**Tuning the density of Hg2AsF (P-6m2) by changing the biaxial strain in the (0001) plane**

Here we want to know what biaxial strain in the (0001) plane brings the density of Hg2AsF (P-6m2) to 8.454 g/cm³, within a tolerance of 0.020 g/cm³. Each step is a calculation with PBE using Quantum ESPRESSO 7.5. Before you choose, check which settings are available. The calculations exist only for -1.5, -0.75, 0, +0.75 and +1.5 %.

As a first run, we take 0 %. This gives 8.345 g/cm³.

So far the value is too low. Since stretching a crystal usually lowers its density, the next setting should lie on the side this points to, so we try -0.75 %. It gives 8.443 g/cm³. This result is close enough to the target of 8.454 g/cm³, and the search stops here after two runs.